Screening crystals of two elements for a target band gap

Which of 9 crystals of two elements reaches a band gap of 2.62 eV within 0.10 eV? We answer this by calculating each candidate in turn with PBE in VASP 6.6.1. A relaxation with r2SCAN precedes these calculations and fixes the structures. The following table lists the mean atomic mass, known beforehand for every candidate.

| candidate | mean atomic mass (u) |
|---|---|
| Pt3Mo2 (P-3m1) | 155 |
| InAs (zinc blende) | 95 |
| Nb2O5 (Pbam) | 38 |
| Si5Sn (Imm2) | 43 |
| GeO2 (Pbcn) | 35 |
| Nb3Pt (Pm-3n) | 118 |
| ZrO2 (P2_1/c) | 41 |
| Ge11Sn3 (Cm) | 83 |
| Sn3N4 (Fd-3m) | 59 |

Among crystals of two elements, a higher mean atomic mass mostly goes with a smaller band gap, according to earlier results. The search uses this to pick the next candidate.

The search starts with Pt3Mo2 and yields 0.00 eV. The result falls short of the target. We therefore pick Ge11Sn3, whose mean atomic mass is lower at 83 u, and obtain 0.00 eV. The value falls short, so we move to Nb2O5, with a lower mean atomic mass of 38 u. It returns 2.62 eV. That meets the target of 2.62 eV: Nb2O5 gives 2.62 eV, after three runs in total.